# Matching a wanted formation energy within crystals with the cubic perovskite structure that contain iodine

Which of these 11 crystals with the cubic perovskite structure that contain iodine has a formation energy of -0.87 eV/atom, within 0.04 eV/atom? We calculate the formation energy one candidate at a time with PET-OMat-S in UPET 0.3.1. For each candidate, the mean nearest-neighbour distance is already known from earlier calculations, as listed here.

| candidate | mean nearest-neighbour distance (Å) |
|---|---|
| KSnI3 | 3.389 |
| RbGeI3 | 3.236 |
| CsPbI3 | 3.462 |
| CsBaI3 | 3.677 |
| KCdI3 | 3.247 |
| CsSnI3 | 3.410 |
| CsSrI3 | 3.507 |
| CsGeI3 | 3.256 |
| KGeI3 | 3.225 |
| TlGeI3 | 3.207 |
| NaGeI3 | 3.209 |

The choice follows a trend seen for crystals with the cubic perovskite structure that contain iodine. Earlier results show that a larger mean nearest-neighbour distance mostly comes with a lower formation energy.

Starting with NaGeI3, we get -0.66 eV/atom.

Too high. We move to a larger mean nearest-neighbour distance and take KCdI3, with 3.247 Å, which gives -0.97 eV/atom.

A linear estimate through the last two points suggests a mean nearest-neighbour distance near 3.235 Å. RbGeI3, with 3.236 Å, is the nearest candidate left, and it gives -0.89 eV/atom.

That is close enough to -0.87 eV/atom. This crystal is the answer, and the search took three runs.